Our question is this: which strain along [010] under uniaxial stress brings the volume per atom of BN (Fmm2) to 8.67 Å³, to within 0.01 Å³? To find out, we run calculations with r2SCAN+rVV10 in VASP. The available settings are -3, -2, -1 and 0 %, and runs can only be done at these values.

We start at -3 % and get 8.59 Å³. The value so far is too low. Since stretching a crystal usually gives it more volume, the next run uses -1 %, and it gives 8.76 Å³. The linear estimate from the last two runs is about -2.1 %. The closest setting we can use is -2 %, which gives 8.67 Å³. This falls within the tolerance, so the search is finished.